## Dependence of the lattice parameter c of SiGeN2O (Cc) on pressure

At what pressure does the lattice parameter c of SiGeN2O (Cc) reach 4.946 Å within 0.004 Å? Runs with PBE in VASP settle this. Calculations are available only at 0, 2, 4 and 6 GPa, so the answer must be chosen from these settings.

The search begins at 0 GPa with a value of 5.030 Å. It is known that pressure usually shortens the lattice parameters. The present value is too high, so the search moves to 2 GPa and obtains 5.001 Å.

A straight line through the last two runs reaches the target near 5.8 GPa. The nearest available setting, 6 GPa, gives 4.945 Å. With this result inside the tolerance, the search stops.